# Screening crystals that contain sulfur by minimum direct gap

Which of 12 crystals that contain sulfur has a minimum direct gap of 1.74 eV, within 0.06 eV? The minimum direct gap is calculated with r2SCAN+D3(BJ) in VASP for one candidate at a time. Prior to the calculations, PBEsol was used to relax the crystal structures. The following table gives the known mean atomic mass of each candidate.

| candidate | mean atomic mass (u) |
|---|---|
| MgCdSeS (P3m1) | 61.9 |
| ZnCdSeS (P3m1) | 72.2 |
| SnS2 (Fd-3m) | 60.9 |
| Mg2Pb3SeS4 (Imm2) | 87.7 |
| ZnS (zinc blende) | 48.7 |
| Zn5SeS4 (I-4m2) | 53.4 |
| MgZn2SeS2 (I-4m2) | 49.7 |
| GaInS2 (Pmn2_1) | 62.2 |
| Cd4Se3S (Pm) | 89.8 |
| Ba5In4Te4S7 (Imm2) | 94.0 |
| ZnS (wurtzite) | 48.7 |
| Cd6Te2SeS3 (P3m1) | 92.1 |

Since earlier results for crystals that contain sulfur show a higher mean atomic mass mostly going with a smaller minimum direct gap, the candidates are chosen accordingly.

For Cd4Se3S, the first candidate, the result is 1.20 eV. Since the result is too low, the next candidate has a lower mean atomic mass. This is ZnCdSeS, at 72.2 u, and it gives 1.76 eV. Since this is within the tolerance of the target value, this crystal is the one that was looked for, found after two runs.